## Targeting a prescribed mean nearest-neighbour distance of Cu (hcp) via the thickness of a film with (0001) faces

Objective: the thickness of a film with (0001) faces at which Cu (hcp) has a mean nearest-neighbour distance of 2.546 Å, to within 0.001 Å. Method: EAM as implemented in LAMMPS 22 Jul 2025. Calculations are available only at the following settings: 6.4, 10.6, 14.9 and 19.1 Å.

At 19.1 Å, the initial calculation yields 2.551 Å. An extreme setting was tried first. Its result was too high, which leaves only the settings on one side of it. Of these, 14.9 Å is run next and gives 2.549 Å.

Proceeding in the same direction to 10.6 Å gives 2.546 Å. With this result inside the tolerance, the search concludes after three runs.